The question addressed here is which of 9 crystals that contain tantalum has a bulk modulus of 138.3 GPa, within 7.0 GPa. The bulk modulus is calculated for one candidate at a time with MACE-MPA-0 in MACE 0.3.16.

The volumes per atom of the candidates are known from previous calculations and are given below.

| candidate | structure | volume per atom (Å³) |
|---|---|---|
| TaMo7 | C2/m | 16.0 |
| HfTa3C2 | P6_3/mmc | 14.3 |
| Ti7TaC4 | R3m | 13.3 |
| Ta3NiSi4 | Pm | 14.5 |
| Ta2Nb3As5 | C2/m | 18.6 |
| Li5TaS5 | C2/m | 18.5 |
| ZrTa2Ge3 | P-3m1 | 18.6 |
| Hf2Ta3NbC6 | Pm | 11.6 |
| TaNbW2 | P2/m | 17.0 |

Earlier results for crystals that contain tantalum show that those with a larger volume per atom mostly have a lower bulk modulus, and this tendency guides the choice of candidates.

The search begins with HfTa3C2, for which the calculation gives 250.2 GPa. The value lies above the target. The next candidate is therefore TaNbW2, with a larger volume per atom of 17.0 Å³, and its calculation yields 288.4 GPa. The result for TaNbW2 moved away from the target, contrary to the rule of thumb, which shows that the volume per atom does not determine the outcome alone. The search continues nonetheless. As the result is too high, ZrTa2Ge3 is chosen next, its volume per atom of 18.6 Å³ being larger. It produces 137.0 GPa. The value lies within the tolerance of the target, and the crystal sought has been identified after three runs.